We are looking for a crystal with an effective electron mass of 0.30 mₑ, give or take 0.02 mₑ, among 11 crystals that contain indium. Each candidate is calculated in turn with r2SCAN, using VASP 6.6.1. For each candidate, the band gap from previous calculations is listed below.

| candidate | structure | band gap (eV) |
|---|---|---|
| Al3Ga2In2Sb7 | I-4m2 | 0.809 |
| Al2In4B2SbAs7 | Amm2 | 0.471 |
| Sc5InN6 | P-6m2 | 1.480 |
| LuInN2 | I4_1/amd | 1.550 |
| Ga3In2As5 | Cm | 0.424 |
| Y2ScAlInN5 | Imm2 | 1.293 |
| Ga4InP5 | I-4m2 | 1.739 |
| Sc2AlInO6 | P-6m2 | 2.996 |
| ScInO3 | R3c | 3.471 |
| In2CdO4 | spinel | 1.536 |
| Sr2TaInO6 | I4/m | 4.788 |

Previous results suggest that, for crystals that contain indium, the effective electron mass is mostly larger where the band gap is larger. Candidates are picked with this in mind.

We begin with Ga3In2As5. Its effective electron mass is calculated as 0.03 mₑ. Too low. Moving to a larger band gap, we try Ga4InP5 (1.739 eV), which gives 0.25 mₑ. As the result is below the target, the next candidate should have a larger band gap. Sc2AlInO6, at 2.996 eV, comes out at 0.60 mₑ. Stopping here. The target was 0.30 mₑ, and the results together with the guiding rule put the band gap between 1.739 eV and 2.996 eV. No candidate still to be tried falls within that window. The nearest we got was Ga4InP5's value of 0.25 mₑ.